One candidate at a time, the Debye temperature of 11 crystals of space group Cm is calculated with SevenNet-0 in SevenNet until one comes to 318.5 K, within 10.0 K.

Known values of mean atomic mass for the candidates:

| candidate | mean atomic mass (u) |
|---|---|
| Al3SbAsP | 51.43 |
| K3TaNb2O9 | 41.87 |
| Ga2InSb3 | 103.26 |
| Al6SbAsP4 | 40.21 |
| Sc2InBiO6 | 50.97 |
| Al2In2BP5 | 44.93 |
| Cd3Pb3Te3SeS2 | 123.73 |
| Mg2Al3InO8 | 26.60 |
| In2Se2S | 83.93 |
| MgZnCd4O6 | 52.94 |
| ScAlGaInSe6 | 73.03 |

Trend from earlier results, limited to crystals of space group Cm: higher mean atomic mass, mostly lower Debye temperature. Candidates are picked accordingly. For Ga2InSb3, the first candidate, the Debye temperature comes out as 167.3 K. Since the value is below the target, a candidate with a lower mean atomic mass follows: ScAlGaInSe6, at 73.03 u. Result: 174.7 K. The value is below the target, so Al6SbAsP4 comes next. Its mean atomic mass, 40.21 u, is lower, and its result is 396.1 K. A linear estimate from the last two results gives a mean atomic mass of about 51.71 u. The closest remaining candidate is Al3SbAsP (51.43 u), which yields 324.2 K. With 324.2 K, Al3SbAsP meets the target after four runs.